Among 12 crystals that contain manganese, I look for one whose maximum atomic spin moment is 4.31 μB within 0.06 μB. Each candidate gets its own PBE+D2 calculation in Quantum ESPRESSO 7.5. The crystal structures used here had been relaxed beforehand with PBEsol.

I list below the known density of states near the Fermi level of the candidates, as obtained in earlier calculations.

| candidate | structure | DOS within 0.2 eV of the Fermi level (states/eV per atom) |
|---|---|---|
| MnCuPd2 | Heusler | 0.256 |
| MnZn3 | Cu3Au type | 0.542 |
| LiMnPd2 | Heusler | 0.284 |
| Sr2MnFeO6 | P4/mmm | 0.247 |
| MgMnGe | P4/nmm | 0.535 |
| MgMnSb2 | P4/nmm | 0.522 |
| CaMn2Te3 | P-3m1 | 0.348 |
| CaMn2S3 | P-3m1 | 0.304 |
| MnPd2Sb | Heusler | 0.421 |
| MnPd2As | Heusler | 0.371 |
| CaMn2Se3 | P-3m1 | 0.223 |
| MnNi3 | Cu3Au type | 0.989 |

For crystals that contain manganese, earlier results link a higher density of states near the Fermi level to a lower value of maximum atomic spin moment in most cases. I pick candidates with this in mind.

For MgMnGe, the first candidate, the maximum atomic spin moment comes out as 2.02 μB. That is too low, so I take a crystal with a lower density of states near the Fermi level next: CaMn2Se3, whose density of states near the Fermi level is 0.223 states/eV per atom. It gives 4.31 μB. This crystal meets the target, and I end the search.